# Picking a crystal by density from among crystals that contain scandium

Among 11 crystals that contain scandium, we are looking for one with a density of 6.320 g/cm³, within 0.090 g/cm³. We compute the density for one crystal after another, using SevenNet-l3i5 in SevenNet 0.13.0.

The mean atomic mass is known for each crystal on the list:

```
candidate   structure  mean atomic mass (u)
Li2ScInO4       I-4m2                 29.71
ScInCu2O4        C2/m                 43.86
Sc2GaInN4        P2/m                 41.31
Y2Sc2InN5      I4/mmm                 45.26
ScAlO3         I4/mcm                 23.99
Sc3AlInN5        I4mm                 34.67
YScAlN3          Imm2                 33.81
ScCuF4           R-3m                 30.75
ScInO3            R3c                 41.55
ScTiRuBiO6         R3                 49.89
Sc3AlO6           R32                 25.78
```

For crystals that contain scandium, earlier results suggest that a higher mean atomic mass mostly goes with a higher density. That tells us which candidate to try.

Starting with ScCuF4, the density is 4.203 g/cm³. With the value below the target, ScTiRuBiO6 is tried next for its higher mean atomic mass of 49.89 u. The result is 6.645 g/cm³. Linearly, the last two results point to a mean atomic mass near 47.34 u. The closest candidate still open is Y2Sc2InN5 at 45.26 u, which gives 5.660 g/cm³. One thing to write down before we move on: this search finished without a hit. The rule we searched by and the numbers so far both point to a mean atomic mass between 45.26 u and 49.89 u, yet none of the candidates left untried has one in that range. Of everything we ran, ScTiRuBiO6 came closest, at 6.645 g/cm³.